### Selection of crystals of space group P3m1 by density

Which of 10 crystals of space group P3m1 has a density of 6.40 g/cm³, within a tolerance of 0.10 g/cm³? To answer this, the density is computed for each candidate in turn with r2SCAN+rVV10 in VASP.

Each candidate's mean atomic mass has been determined previously and is shown below.

| candidate | mean atomic mass (u) |
|---|---|
| TaPbC2 | 103.0 |
| WMoTe2Se2 | 115.5 |
| TaMoSeS3 | 75.3 |
| GeSn6C5 | 70.4 |
| GeSe | 75.8 |
| TaNbTe3S | 114.8 |
| BePbS2 | 70.1 |
| HfPd4Te5Se5 | 109.1 |
| TaCrSe2S2 | 75.8 |
| Ge2SnPbTe5 | 123.2 |

Among crystals of space group P3m1, previous calculations indicate that a higher mean atomic mass generally accompanies a higher density. The search is directed accordingly.

1. Starting with TaCrSe2S2, the calculated density amounts to 6.53 g/cm³.
2. This result is too high, so a crystal with a lower mean atomic mass is taken next: TaMoSeS3, whose mean atomic mass is 75.3 u. It gives 6.43 g/cm³.

The result matches the target of 6.40 g/cm³, so this crystal is the one sought, found after two runs.